I want to know at which biaxial strain in the (001) plane the mean nearest-neighbour distance of Mg10GaTl (C2) comes to 3.05 Å, within 0.01 Å. To find out, I run PBE calculations in VASP. For this question, I am limited to -4.5, -3, -1.5 and 0 %.

My first run is at -4.5 %. The result is 3.00 Å. My result is too low at this point. Since stretching a crystal usually moves its atoms apart, the next setting should be -3 %. It gives 3.05 Å. That is close enough to the target of 3.05 Å, and I stop after two runs.